Using UPET with PET-OMAD-S, several runs were made to find the share of Nb replaced by V at which TaNbN2 (P321) has a lattice parameter c of 5.762 Å, allowing a difference of 0.010 Å. Calculations can only be carried out at the following settings: 0, 33.3, 66.7 and 100 %.

At 100 %, the first calculation gives 5.578 Å.

Since the first result was too low and it came from the setting at the very end of the range, the search had to move in the only direction left. This led to 66.7 %, which gave 5.615 Å.

The direction was right, but the step was not large enough, so 0 % is tried next and gives 5.788 Å.

With the target between the results for 0 % and 66.7 %, the setting 33.3 % is tried next. It gives 5.756 Å.

This result is close enough to the target of 5.762 Å, and the search stops after four runs.

If the runs are interpolated, the setting for exactly 5.762 Å comes out as about 27.1 %.